At which pressure does the mean nearest-neighbour distance of KNa3Ga6 (I4mm) hit 2.746 Å, within 0.008 Å? We find out by running PET-OMat-S calculations in UPET 0.3.1. The settings available for runs are 0, 1.5, 3 and 4.5 GPa, and only those.

First up is 4.5 GPa, giving 2.693 Å.

So far the result is too low. We know that pressure usually brings the atoms closer together, so that points to 1.5 GPa as the next setting. It gives 2.772 Å.

A straight line through the last two runs reaches the target at about 2.5 GPa. The nearest available setting is 3 GPa, which gives 2.730 Å.

This one does not converge on a setting. The target, 2.746 Å, lies between what 1.5 GPa and 3 GPa give, and both are outside the tolerance. 3 GPa comes closest with 2.730 Å. Linear interpolation suggests about 2.4 GPa would hit it.